Search among 9 crystals that contain sulfur for a band gap of 1.0 eV (tolerance 0.1 eV). Each candidate run separately, PBEsol+D3(BJ) in PySCF. Input structures: relaxed with PBE+D3(BJ).

Known mean atomic mass for all candidates:

```
candidate         mean atomic mass (u)
SnS2 (CdI2 type)                 60.94
Al2SeS (P3m1)                    41.25
Ga4SeS3 (P3m1)                   56.76
SnSeS (P2/m)                     76.58
Al8Se5S3 (P3m1)                  44.18
In2SeS (P3m1)                    85.17
Sn2SeS3 (Cm)                     68.76
In6Te4SeS (Cm)                  109.20
LiS2ClO2 (Imm2)                  23.08
```

Earlier results for crystals that contain sulfur show that a higher mean atomic mass mostly goes with a smaller band gap. This guides the choice of candidates here.

The first candidate, Al2SeS, gives 1.2 eV.

Too high, so the search moves to a higher mean atomic mass. Ga4SeS3, with 56.76 u, gives 1.2 eV.

Above target. The next candidate, SnS2, has a higher mean atomic mass of 60.94 u and returns 1.0 eV.

That meets the target of 1.0 eV, so this crystal is the one looked for. Stopped after three runs.